## Target strain normal to the plane of Mg2Cd2Te2SeS (Pmm2) reached through the biaxial strain in the (001) plane

At which biaxial strain in the (001) plane does the strain normal to the plane of Mg2Cd2Te2SeS (Pmm2) come to 1.418 %, within 0.100 %? This is determined with r2SCAN in VASP. No settings other than -1, -0.5, +0.5 and +1 % were considered in the runs.

The first calculation, at +0.5 %, results in -0.736 %. The result is too low, and a crystal that is stretched in a plane usually gets thinner across it. The next setting is therefore -0.5 %, for which 0.724 % is obtained. A linear estimate from the last two runs places the target at about -0.98 %, so the nearest available setting, -1 %, is used. It gives 1.440 %. This result lies within the tolerance, so no further runs are made.